**Locating a crystal with a set minimum direct gap among crystals that contain indium**

This report covers a search among 8 crystals that contain indium for a minimum direct gap of 5.406 eV within 0.100 eV. Each candidate is calculated separately with rSCAN in GPAW. Relaxation of the structures had been done separately with HSE06.

The known mean atomic mass of each candidate is listed below.

| candidate | structure | mean atomic mass (u) |
|---|---|---|
| InAsF6 | R-3 | 38 |
| ScAlIn2N4 | Cmmm | 45 |
| Sc2In2P3F3 | C2 | 47 |
| AlGaIn2N4 | Cmmm | 48 |
| InPF6 | R-3 | 32 |
| InSbF6 | R-3 | 44 |
| YAlIn2N4 | Cmmm | 50 |
| InAsO3 | R3m | 48 |

The choice of candidates follows a trend seen earlier for crystals that contain indium. Where the mean atomic mass is higher, the minimum direct gap is mostly smaller.

First candidate: InAsO3. Calculated minimum direct gap: 3.793 eV.

Below target. The next candidate, InSbF6, has a lower mean atomic mass of 44 u and returns 4.282 eV.

The value falls short of the target. Next is InAsF6, which has a lower mean atomic mass (38 u). Result: 4.598 eV.

The result is too low. InPF6, with a lower mean atomic mass (32 u), follows and gives 5.361 eV.

This is the crystal that was looked for, and the search ends.